**Searching among crystals that contain oxygen for a given volume per atom**

Our task is to find, among 9 crystals that contain oxygen, a crystal whose volume per atom equals 14.103 Å³ within 0.400 Å³. Calculations with r2SCAN in the unnamed plane-wave code are carried out for one candidate at a time. We have at our disposal the mean atomic mass of each candidate, listed in the table below.

```
candidate,structure,mean atomic mass (u)
TaAlO4,Pnc2,45.3
ZrHfTi2O8,Pm,41.1
Ba4ZrHf2TiO12,I4/mmm,61.9
NbBO4,I4_1/amd,28.0
CdO2,Pa-3,48.1
Ge2Sb2O,Cmc2_1,81.0
TaAlO4,Cmc2_1,45.3
Sr3Zr2NbO9,P-3m1,45.5
Tl2PbO3,Cmcm,110.7
```

Earlier results for crystals that contain oxygen show that those with a higher mean atomic mass mostly have a larger volume per atom as well. This guides the choice of the next candidate.

1. For TaAlO4 (Pnc2), the first candidate, the volume per atom is found to be 10.096 Å³.
2. Since the value is too low, the next candidate should have a higher mean atomic mass. We choose Ba4ZrHf2TiO12 (61.9 u), which gives 14.168 Å³.

This crystal is therefore the one sought, and the search ends here.